Target formation energy for ZrHf3Se8 (single layer): search over share of Hf replaced by Sn

Calculations with r2SCAN in VASP 6.6.1 are used to determine the share of Hf replaced by Sn at which the formation energy of ZrHf3Se8 (single layer) equals -1.3422 eV/atom, within 0.0600 eV/atom. Runs can be performed at 0, 33.3, 66.7 and 100 %, and at no other setting.

Run 1 is made at 0 % and gives -1.5503 eV/atom. The first run used the extreme setting at one end of the available range, and its value was already too low. Only settings on one side of it could therefore raise the value, and the next run used 66.7 %, which gave -0.9312 eV/atom. From a straight line through the two latest runs, the target lies at about 22 %. The nearest setting available is 33.3 %. It gives -1.2283 eV/atom. Neither 0 % nor 33.3 % gives a result within the tolerance of the target value, although the target of -1.3422 eV/atom lies between their results and no setting lies between them. The best available result is -1.2283 eV/atom, at 33.3 %. By linear interpolation, the target would be reached near 22 %.